Control of mean nearest-neighbour distance in Ba2TaBiO6 (R-3) by biaxial strain in the (0001) plane

We seek the biaxial strain in the (0001) plane for which the calculated mean nearest-neighbour distance of Ba2TaBiO6 (R-3) equals 2.1514 Å within 0.0010 Å. All runs use PET-MAD-S 1.6 in UPET. Runs can be carried out at -3, -2, -1 and 0 %, and at no other setting.

A first calculation at 0 % gives 2.1749 Å.

The current value is too high, and stretching a crystal usually moves its atoms apart. Accordingly, -2 % is chosen next. It gives 2.1581 Å.

A straight line through the last two runs reaches the target at about -2.8 %. The nearest available setting is -3 %, which gives 2.1517 Å.

The result lies within the tolerance of the target value, and the search stops after three runs.